This search asks which biaxial strain in the (0001) plane gives Al10CoMo (R-3) a density of 3.89 g/cm³, to within 0.01 g/cm³. Each step is a PET-OMat-S calculation in UPET. We can compute the crystal only at 0, +0.8, +1.6 and +2.4 %.

The search opens at +0.8 % with a result of 3.85 g/cm³.

The current value is too low. It is known that stretching a crystal usually lowers its density, so the search shifts to 0 % and finds 3.89 g/cm³.

That is within the tolerance, so the search stops here.